Tuning the mean nearest-neighbour distance of GaS (R-3m) by share of Ga replaced by In

This brief looks for the share of Ga replaced by In at which GaS (R-3m) has a mean nearest-neighbour distance of 2.5374 Å, to within 0.0100 Å. The calculations use MACE-MPA-0+D3(BJ) and are run with MACE. For reference, the available settings are 0, 25, 50, 75 and 100 %, and no others.

We begin at 0 %, which gives 2.3408 Å. Since the first run already used the outermost setting and fell short, only one side of the range is left to try. With 50 %, the value comes out at 2.3977 Å.

The value moved toward the target but did not reach it. Going further, to 75 %, gives 2.4669 Å. Since the change was in the right direction but too small, we continue to 100 %, which yields 2.5332 Å. This meets the target: at 100 %, the value is 2.5332 Å, after four runs in all.